A search over the biaxial strain in the (110) plane for a target volume per atom of LuNi2B2C (I4/mmm)

At which biaxial strain in the (110) plane does LuNi2B2C (I4/mmm) attain a volume per atom of 10.593 Å³ within 0.020 Å³? I address this question with PET-OMat-S in UPET 0.3.1. Calculations were feasible at -1, -0.5, 0, +0.5 and +1 % and at no other setting.

My first run, at +1 %, gives 10.685 Å³. At this point my result was too high. It is known that stretching a crystal usually gives it more volume, so the next setting I chose was 0 %, and it yielded 10.529 Å³. Drawing a straight line through the two most recent results, I place the target at about +0.41 %. The calculation at +0.5 %, the closest setting available, yields 10.605 Å³. This matches the target of 10.593 Å³ within the tolerance, so I stopped the search after three runs.